**Selecting from crystals that contain beryllium by density**

Which of 15 crystals that contain beryllium has a density of 2.57 g/cm³? A deviation of up to 0.30 g/cm³ is accepted. The density is computed with PBE in VASP 6.6.1, for one crystal after another.

Each candidate's mean atomic mass is available before the search starts. The values are as follows.

```
candidate,mean atomic mass (u)
BeSb (P4mm),65.39
Be3PbO (Pm-3m),50.05
LiBe3 (P6_3/mmc),8.49
BeRu3 (Cu3Au type),78.06
Be3CdSe4 (P-4m2),56.92
BeCdO2 (Amm2),38.36
Be2SeO4 (Fmmm),23.00
ZnBe2Te3 (I-4m2),77.70
Be3S5 (P6/mmm),23.42
BeTe (P1),68.31
BeGeSb2 (P-4m2),81.29
ZrTa3Be (P4mm),128.62
Be2B2S5 (P4/mmm),22.22
Na4BeHg2 (P3m1),71.74
Be6S (R-3),12.30
```

For crystals that contain beryllium, earlier results show a trend. Where the mean atomic mass is higher, the density is mostly higher. The choice of candidates follows this trend.

Candidate one is BeTe. It yields 4.99 g/cm³. The result lies above the target. The search moves to a lower mean atomic mass. The next candidate is BeCdO2, with 38.36 u. It yields 6.06 g/cm³. The result for BeCdO2 moved away from the target, against the rule of thumb. So the mean atomic mass is not all that counts. The search continues. Since the value is too high, the next crystal needs a lower mean atomic mass. LiBe3 has a mean atomic mass of 8.49 u. Its calculated value is 1.52 g/cm³. The linear estimate through the last two points is a mean atomic mass of about 15.40 u. No remaining candidate matches it exactly. Be6S is nearest, at 12.30 u, and gives 1.97 g/cm³. Since the value is too low, the next crystal needs a higher mean atomic mass. Be2B2S5 has a mean atomic mass of 22.22 u. Its calculated value is 2.43 g/cm³. Its result matches the target of 2.57 g/cm³ within the tolerance. This crystal is the one sought.